# Sc2GeTe2Se2 (I-4m2): setting the strain normal to the plane by biaxial strain in the (001) plane

At which biaxial strain in the (001) plane does the strain normal to the plane of Sc2GeTe2Se2 (I-4m2) reach −0.39 %, within 0.04 %? Calculations with SevenNet-l3i5 in SevenNet 0.13.0 answer this. Runs are possible only at -1.6, -0.8, +0.8 and +1.6 %.

First run: −1.6 %, giving 0.48 %. So far the result is too high. Because a crystal that is stretched in a plane usually gets thinner across it, the search turns to −0.8 %. The run there gives 0.23 %. That step went the right way but not far enough, so +0.8 % is next. It gives −0.20 %. A straight line through the last two runs reaches the target at about +1.51 %. The nearest available setting, +1.6 %, gives −0.38 %. The target of −0.39 % is met within the tolerance, and the search is complete after four runs.